# Finding the pressure that gives CoPdO2 (R-3m) the wanted lattice parameter a

At which pressure does the lattice parameter a of CoPdO2 (R-3m) reach 2.81 Å, within 0.01 Å? To answer this, we ran PET-OMat-S calculations in UPET 0.3.1. We only have calculations at 0, 3, 6 and 12 GPa, so those are the settings to choose from.

At 0 GPa, the first result is 2.85 Å.

So far the result is too high. We know that pressure usually shortens the lattice parameters, so the search moves to 6 GPa. That run gives 2.81 Å. It is within the tolerance, so the search is done after two runs.